BaSnO3 (cubic perovskite): dependence of the minimum optical phonon frequency on shear strain between [110] and [001]

Calculations with r2SCAN in the unnamed code were used to find the shear strain between [110] and [001] that brings the minimum optical phonon frequency of BaSnO3 (cubic perovskite) to 129.5 cm⁻¹ within 1.0 cm⁻¹. Within this data set, the setting takes the values 0, +1.5, +3 and +4.5 % only.

A first run was made at 0 %. It gives 131.6 cm⁻¹. A value that is too high at the very end of the range leaves only the settings on one side to be tried, and the search accordingly moved to +3 %, where the result was 121.2 cm⁻¹.

With the target between the values at 0 % and +3 %, the next setting is +1.5 %. The result is 126.5 cm⁻¹. Neither 0 % nor +1.5 %, which are neighbouring settings, gives a result within the tolerance of the target, although the target of 129.5 cm⁻¹ lies between their results. The closer of the two is 0 %, at 131.6 cm⁻¹. The target would be reached at about +0.6 % on a straight line between them.